**Finding a crystal with a given maximum zone-centre phonon frequency without LO shift among crystals of space group Amm2 that contain nickel**

We are looking for a crystal among 9 crystals of space group Amm2 that contain nickel whose maximum zone-centre phonon frequency without LO shift is 288.3 cm⁻¹ to within 6.0 cm⁻¹. The maximum zone-centre phonon frequency without LO shift is calculated for one candidate after another, using MACE-MPA-0 in MACE. The following table gives, for each candidate, the volume per atom found in earlier calculations.

```
candidate  volume per atom (Å³)
Ni3PdSi4                  12.17
NiPtGe                    14.11
Al3NiPtRh                 13.46
Ni3Ag3Sn2                 16.17
Ni3Au3Sn2                 16.48
TiNiSi4                   13.05
Y2Fe5Ni5                  14.35
Fe3CoNiPt                 12.42
Ni3Cu3Sn2                 13.63
```

For crystals of space group Amm2 that contain nickel, earlier results show that the volume per atom and the maximum zone-centre phonon frequency without LO shift mostly move in opposite directions, so that a larger volume per atom goes with a lower maximum zone-centre phonon frequency without LO shift. We used this trend to pick the next candidate.

We start with Al3NiPtRh. Its maximum zone-centre phonon frequency without LO shift is 326.2 cm⁻¹. That is too high. The next candidate should have a larger volume per atom, so we choose Y2Fe5Ni5, with 14.35 Å³, and obtain 288.2 cm⁻¹. That matches the target of 288.3 cm⁻¹, and so this crystal is the one sought. The search took two runs in total.